My aim in this section is to find the biaxial strain in its plane at which La2GeBr2 (single layer) attains a film height of 6.80 Å, to within 0.01 Å. The calculations were done with PBEsol, using Quantum ESPRESSO. Calculations are available only at the following settings: 0, +0.8, +1.6 and +2.4 %.

At 0 %, the starting point, the result is 6.86 Å.
I began at one end of the range of settings, and the result there was too high. All remaining candidates lie on the opposite side, so the second run uses +1.6 %. It gives 6.74 Å.
From the last two runs, a linear estimate puts the target at roughly +0.80 %. At +0.8 %, the nearest available setting, the result is 6.80 Å.
This meets the target of 6.80 Å within the tolerance, which concludes the search.